Runs with PBEsol in Quantum ESPRESSO 7.5 are used to find the biaxial strain in the (110) plane at which Zr2HfNbO8 (P-4m2) has a density of 7.810 g/cm³, to within 0.030 g/cm³. Calculations are available only at the following settings: -3, -1.5, 0, +1.5 and +3 %.

The search begins at 0 %, which gives 7.438 g/cm³.

It is known that stretching a crystal usually lowers its density. With the current value too low, the next run therefore uses -3 % and returns 7.790 g/cm³. This is within the tolerance, and the search ends after two runs.